The objective is a volume per atom of 10.63 Å³ for HfWN2 (P-3m1), to within 0.01 Å³, by adjusting the biaxial strain in the (10-10) plane. Each run is a PBEsol calculation in VASP. Only the following settings can be evaluated: -0.5, 0, +0.5 and +1 %.

A first calculation at 0 % yields 10.69 Å³. The value so far is too high. Since stretching a crystal usually gives it more volume, the next run uses -0.5 %, which gives 10.62 Å³. The result agrees with the target of 10.63 Å³ within the tolerance, so no further runs are needed.